# Locating a target effective hole mass among sheets that contain tungsten

To identify which of 17 sheets that contain tungsten reaches an effective hole mass of 0.79 mₑ, within 0.04 mₑ, the candidates are calculated in turn with rev-vdW-DF2 in VASP 6.6.1.

For each candidate, the band gap from earlier calculations is shown in the table.

<table>
<tr><th>candidate</th><th>form</th><th>band gap (eV)</th></tr>
<tr><td>WMoS4</td><td>single layer</td><td>1.769</td></tr>
<tr><td>WMoSeS3</td><td>single layer</td><td>1.745</td></tr>
<tr><td>WMoTe2S2</td><td>2 layers</td><td>1.156</td></tr>
<tr><td>W2Se3S</td><td>single layer</td><td>1.633</td></tr>
<tr><td>WSe2</td><td>single layer</td><td>1.621</td></tr>
<tr><td>W3Se2S4</td><td>single layer</td><td>1.809</td></tr>
<tr><td>W2TeSe3</td><td>single layer</td><td>1.442</td></tr>
<tr><td>WS2</td><td>4 layers</td><td>1.124</td></tr>
<tr><td>W2TeS3</td><td>2 layers</td><td>0.939</td></tr>
<tr><td>WMoTeSe3</td><td>2 layers</td><td>0.932</td></tr>
<tr><td>WMoO6</td><td>single layer</td><td>1.161</td></tr>
<tr><td>W4Se7S</td><td>2 layers</td><td>1.304</td></tr>
<tr><td>W2Te3Se</td><td>single layer</td><td>1.198</td></tr>
<tr><td>WMoSe4</td><td>single layer</td><td>1.507</td></tr>
<tr><td>WMo3O12</td><td>2 layers</td><td>1.165</td></tr>
<tr><td>W2SeS3</td><td>single layer</td><td>1.794</td></tr>
<tr><td>W2TeSe2S</td><td>single layer</td><td>1.452</td></tr>
</table>

For sheets that contain tungsten, a larger band gap has mostly been found together with a smaller effective hole mass. The next candidate is chosen on this basis.

W3Se2S4 is calculated first and yields 0.45 mₑ. As the value is too low, WSe2 is calculated next, its band gap being smaller at 1.621 eV. The result is 0.46 mₑ. The value lies below the target. The next candidate, W2TeSe3, has a smaller band gap (1.442 eV) and yields 0.48 mₑ. The result falls short of the target, and a candidate with a smaller band gap is therefore chosen, namely W2Te3Se (1.198 eV). It yields 0.46 mₑ. Contrary to the rule of thumb, W2Te3Se gives a value further from the target, which shows that the band gap is not the only factor. The search goes on. As the value is too low, W2TeS3 is calculated next, its band gap being smaller at 0.939 eV. The result is 0.78 mₑ. The crystal sought is thus found after five runs.